Target: a density of 5.636 g/cm³ (tolerance 0.030 g/cm³) for Zn5CdSe3S3 (Cm), adjusted through the share of S replaced by Te. Method: PET-OMAD-S, UPET 0.3.1. Within this data set, the setting takes the values 0, 33.3, 66.7 and 100 % only.

At 66.7 %, the first calculation yields 5.431 g/cm³.

This is below the target. A single run does not show which direction to take, so a second run was made at 100 %, giving 5.619 g/cm³. The deviation from the target of 5.636 g/cm³ is within the tolerance, and the search ends after two runs.